We run the unnamed code with r2SCAN on AlNi (CsCl type) and change the strain along [110] under uniaxial stress until the density lands on 6.03 g/cm³, within 0.01 g/cm³. The settings we can actually compute are -2, -1, 0, +1 and +2 %, and that is the full list.

We start at -2 % and get 6.12 g/cm³.

Right now we are too high. Here the physics helps: stretching a crystal usually lowers its density. That points us to 0 %, which gives 6.06 g/cm³.

A straight line through the last two runs hits the target at about +1.0 %. The nearest setting we can use is +1 %, and it gives 6.03 g/cm³.

Close enough: the result sits within the tolerance, so the search ends here.